### Tuning the mean nearest-neighbour distance of NaCl (rock salt) by share of Na replaced by Li

At which share of Na replaced by Li does the mean nearest-neighbour distance of NaCl (rock salt) reach 2.796 Å, within 0.010 Å? PBEsol calculations in GPAW answer this. Calculations are available only at 0, 25, 50, 75 and 100 %.

The search begins at 100 % with a result of 2.537 Å. A value below the target at the end of the range leaves only one direction open. The run with 75 % comes next and gives 2.617 Å.

The last two results, joined by a straight line, point to about 19 %. At 25 %, the nearest setting, the result is 2.742 Å. Drawing a straight line through the last two runs puts the target near 3 %. The closest available setting is 0 %, which gives 2.794 Å. This satisfies the tolerance. No more settings are tried.